Our target is a density of 3.234 g/cm³ for KMgF3 (cubic perovskite), within 0.007 g/cm³. We vary the biaxial strain in the (001) plane and calculate each setting with PBEsol in VASP 6.6.1. We treat the settings as a discrete list: -1.6, -0.8, 0, +0.8 and +1.6 %. A run at any value outside this list is not possible.

We begin at +0.8 %, which gives 3.124 g/cm³. The last value is too low, and stretching a crystal usually lowers its density. So we step to -0.8 %, where the calculation returns 3.196 g/cm³. If we draw a straight line through the last two results, it hits the target near -1.64 %. At -1.6 %, the nearest setting, we obtain 3.232 g/cm³. This is within the tolerance, so the search stops here.